Our question is simple to state: what share of Au replaced by Na brings the volume per atom of Au (bcc) to 20.81 Å³, to within 1.00 Å³? Calculations with r2SCAN in VASP 6.6.1 will tell us. Runs are available at 0, 25, 50, 75 and 100 % and at no other settings.

We start at 75 % and get 23.77 Å³.

Since the value is too high and one run gives no direction, we probe at 50 %. This gives 20.71 Å³.

That result is close enough to 20.81 Å³, and we can stop.

Exactly 20.81 Å³ would come at roughly 50.8 %, as interpolation between the runs shows.